The question addressed here is which pressure brings the lattice parameter c of TaAlO4 (Cmmm) to 2.981 Å, to within 0.001 Å, and it is answered by a series of PBEsol calculations with SIESTA 5.4.2. Within the present set of calculations, the setting can take only the values 0, 3, 6 and 9 GPa, and values in between are not accessible.

The first run, at 6 GPa, gives 2.973 Å. As the current result is too low and pressure usually shortens the lattice parameters, the search continues on the side this indicates, with 3 GPa. That run gives 2.981 Å. Since this falls inside the tolerance, the search ends, after two runs in total.